PBE calculations in CP2K 2026.2 are used to find the pressure at which Ga3InAs2N2 (Pm) has a density of 5.8 g/cm³, to within 0.1 g/cm³. The available settings are 0, 4, 8 and 12 GPa, and no runs can be made at other values.

The first run, at 0 GPa, gives 5.6 g/cm³. The last result is too low, and pressure raises the density. The next run therefore uses 8 GPa and gives 6.0 g/cm³. On a straight line through the last two runs, the target falls at about 4.0 GPa. The run at 4 GPa, closest to that, gives 5.8 g/cm³. That is near enough to 5.8 g/cm³, so the search ends after three runs.